# The number of layers that gives GaS (P-6m2) a chosen band gap

At which number of layers does the band gap of GaS (P-6m2) reach 2.005 eV? A deviation of 0.040 eV is allowed. The runs use r2SCAN+D3(BJ) in GPAW 26.7.0. The structures came from an earlier relaxation. That relaxation used PBE+D3(BJ). The settings at which a calculation may be performed are restricted to 1, 2, 3 and 4 layers.

The search begins at 3 layers. There the value is 2.147 eV. The value is too high. With one run, the direction is open. A second run at 1 layer yields 2.869 eV. The last step went the wrong way. So the next run is on the other side, at 4 layers. It gives 2.024 eV. The value is close enough to the target. No further runs are needed.